### Finding the pressure that gives MgZrTiO5 (Cmc2_1) the wanted band gap

The aim was to find the pressure at which MgZrTiO5 (Cmc2_1) has a band gap of 5.87 eV, to within 0.01 eV, using HISS calculations in the unnamed plane-wave code. The geometries used here come from earlier relaxations with r2SCAN. The available runs are restricted to 0, 2, 4 and 8 GPa, and intermediate settings were not computed.

The search began at 0 GPa, where the value is 5.82 eV. With the first run at an extreme setting giving too low a value, there was only one way to go, and 4 GPa was run next, giving 5.88 eV. This is within the tolerance, which ends the search after two runs. Interpolated between the calculated points, the value would be exactly 5.87 eV at around 3.33 GPa.